The goal is to find the biaxial strain in the (100) plane that brings the volume per atom of LuYO3 (Pnma) to 13.521 Å³, with a tolerance of 0.040 Å³. Each run is an r2SCAN calculation in VASP 6.6.1. The settings you can choose from are -1.5, 0, +1.5 and +3 %, and nothing in between can be run.

The calculation at +3 % comes out at 14.085 Å³. At this point the result is too high, and stretching a crystal usually gives it more volume. The search therefore continues with +1.5 %, which yields 13.816 Å³.

A straight line through the last two runs reaches the target at about −0.1 %. The nearest available setting is 0 %, which gives 13.543 Å³. That meets the target of 13.521 Å³ within the tolerance, and the search ends.